Searching crystals that contain aluminium for a target longitudinal speed of sound

The aim is to identify one of 14 crystals that contain aluminium with a longitudinal speed of sound of 4.284 km/s, accurate to 0.100 km/s, and PET-OMat-S calculations in UPET are carried out candidate by candidate. The following table records the mean atomic mass, already known for every candidate.

```
candidate       structure  mean atomic mass (u)
Li2AlGa2Ge             P1                 42.16
Y4Sc3AlN8            P2/m                 39.35
AlGa2As3               R3                 65.20
Al2Ga2SbAs3          Cmm2                 67.49
Ta5AlC6             P-3m1                 83.65
LaAlO3               R-3c                 42.78
LiAlAg2           Heusler                 62.42
Sc6Al3Ga2InN12        P-1                 32.21
YAl8Co4            I4/mmm                 41.58
Al2GaP2N             Imm2                 33.27
La3AlGe             Pm-3m                103.27
AlCuPt               P3m1                 95.20
AlIn4AsN4            Imm2                 61.72
Al8GaInP10             Pm                 35.51
```

Since earlier results for crystals that contain aluminium show that those with a higher mean atomic mass mostly have a lower longitudinal speed of sound, the mean atomic mass of each candidate offered a guide to where its longitudinal speed of sound would lie. The first candidate is Al2GaP2N, whose longitudinal speed of sound comes out as 7.389 km/s. The value lies above the target, which points to a candidate whose mean atomic mass is higher. For Ta5AlC6, with 83.65 u, the result is 6.366 km/s. Because the last value is too high, La3AlGe is chosen next for its higher mean atomic mass of 103.27 u, yielding 3.828 km/s. A straight line through the last two results puts the target at a mean atomic mass of about 99.74 u. Of the remaining candidates, AlCuPt comes nearest with 95.20 u, and it gives 4.346 km/s. The crystal thus satisfies the requirement, and the search concluded after four runs.